This search goes through 11 sheets that contain iodine, calculating the energy above the bulk of each in turn with MACE-MPA-0+D3(BJ) in MACE 0.3.16, until one reaches 0.26 J/m² within 0.01 J/m². Earlier calculations give the mean nearest-neighbour distance of each candidate:

```
candidate	form	mean nearest-neighbour distance (Å)
PbI2	3 layers	3.25
SI2O6	single layer	1.72
CdGeI4	3 layers	2.99
Bi2I3Br3	2 layers	2.96
CdPbI4	single layer	3.07
LaYGeI2	2 layers	3.07
LiAuI4	single layer	2.71
Li4I2O	3 layers	2.22
ZrTiI2N2	single layer	2.34
MnPbI2Cl2	2 layers	2.75
NaGeI3	single layer	2.80
```

Among sheets that contain iodine, earlier results show that a larger mean nearest-neighbour distance mostly goes with a lower energy above the bulk, and the choice follows this. For ZrTiI2N2, the first candidate, the energy above the bulk is 0.30 J/m². That is too high, so a crystal with a larger mean nearest-neighbour distance is next: LiAuI4, whose mean nearest-neighbour distance is 2.71 Å. It gives 0.26 J/m². With a result matching 0.26 J/m², this crystal is the one looked for. It took two runs.